**Which crystal to pick among crystals of two elements for a target minimum direct gap**

We looked for a crystal among 11 crystals of two elements whose minimum direct gap is 2.85 eV, within 0.30 eV, calculating one candidate at a time using HSE06@PBE in GPAW 26.7.0. Structures were relaxed with PBEsol first, and the properties were then calculated on those fixed structures with a different method. The mean atomic mass of every candidate is already known and is listed below.

| candidate | structure | mean atomic mass (u) |
|---|---|---|
| Ge3P4 | P31c | 48.83 |
| AlF3 | ReO3 type | 20.99 |
| GeC | R-3m | 42.32 |
| Sn3N4 | Fd-3m | 58.88 |
| CsBr | rock salt | 106.41 |
| SiO2 | P3_221 | 20.03 |
| SiO2 | P6_322 | 20.03 |
| ZnS | NiAs type | 48.72 |
| GaN | wurtzite | 41.87 |
| TlBr | rock salt | 142.14 |
| BaS2 | I4/mmm | 67.15 |

Among crystals of two elements, a higher mean atomic mass has mostly gone with a smaller minimum direct gap in earlier results, and the search uses this.

First in line is GaN. Its minimum direct gap is 3.21 eV.

That is too high, so a crystal with a higher mean atomic mass comes next: ZnS, with a mean atomic mass of 48.72 u. It gives 3.02 eV.

This crystal is the one we were looking for, so the search stops here.